My aim in this section is to find the pressure at which Al3B5As8 (Pm) attains a mean nearest-neighbour distance of 2.065 Å, to within 0.002 Å. The calculations were done with LDA, using SIESTA. Calculations are available only at the following settings: 0, 2, 4 and 6 GPa.

A first calculation at 6 GPa yields 2.041 Å. It is known that pressure usually brings the atoms closer together. With the current value too low, this points me towards 4 GPa, where the result is 2.049 Å. Drawing a straight line through the two most recent points, I expect the target at about 0.0 GPa. The nearest setting I can use is 0 GPa, giving 2.069 Å. Since the target is bracketed by the runs at 0 GPa and 4 GPa, the next run was at 2 GPa, between the two. The result is 2.059 Å. No setting meets the tolerance. The target of 2.065 Å lies between the results for 0 GPa and 2 GPa, two neighbouring settings, but neither comes close enough. The nearer of the two is 0 GPa, with 2.069 Å, and a straight line between the two results reaches the target at about 0.8 GPa.